## Adjusting biaxial strain in the (010) plane to reach a target volume per atom in GePb4C3 (Amm2)

At which biaxial strain in the (010) plane does GePb4C3 (Amm2) have a volume per atom of 21.675 Å³, to within 0.040 Å³? Calculations with r2SCAN in VASP 6.6.1 are used to answer this. The available settings are -3, -2, -1 and 0 %, and runs at settings in between are not possible.

Starting at 0 %, the calculation gives 21.935 Å³. Our value at this stage is too high, and stretching a crystal usually gives it more volume. The next setting is therefore -2 %, with a result of 21.399 Å³.

Following a linear estimate from the last two results, the target lies near -1.0 %, so the next run is at -1 %. It gives 21.658 Å³. This lies within the tolerance, so the search ends here.